At which pressure does the density of YNi (Pnma) reach 6.5 g/cm³, within 0.1 g/cm³? We answer this with PBEsol calculations in VASP 6.6.1. No setting other than 0, 2.5, 5 and 10 GPa can be sampled.

We start at 0 GPa and obtain 6.3 g/cm³.

The value obtained so far is too low. It is known that pressure raises the density, so the search moves to 2.5 GPa and obtains 6.5 g/cm³. No further adjustment is required, as this result meets the tolerance.